Finding the biaxial strain in the (0001) plane that gives Pt2Rh (CdI2 type) a target mean nearest-neighbour distance

The mean nearest-neighbour distance of Pt2Rh (CdI2 type) should come to 2.7427 Å, within 0.0008 Å. I search over the biaxial strain in the (0001) plane, with PBE in CP2K. I can only run the calculation at 0, +0.75, +1.5 and +2.25 %.

I start at +0.75 %. It gives 2.7450 Å.

That is above the target. I cannot yet tell the direction, so I run +1.5 % as well. Result: 2.7412 Å.

No setting meets the tolerance. The target lies between the results of +0.75 % and +1.5 %, but neither is close enough. The closer one is +1.5 %, with 2.7412 Å. A straight line between the two results reaches 2.7427 Å at about +1.20 %.